Finding the biaxial strain in the (001) plane that gives Hf3PbO8 (Immm) a chosen volume per atom

To find where the volume per atom of Hf3PbO8 (Immm) equals 12.335 Å³ within 0.030 Å³, we vary the biaxial strain in the (001) plane and calculate each setting with r2SCAN in the unnamed code. We compute this quantity only at -3, -2, -1 and 0 %.

At 0 %, the calculation yields 12.930 Å³.

With the current value too high, we turn to -2 %, because stretching a crystal usually gives it more volume. This run yields 12.518 Å³.

From a linear estimate, the target lies at about -2.9 %. The nearest setting we can use is -3 %, and it yields 12.314 Å³.

The result meets the tolerance, and no further runs are needed.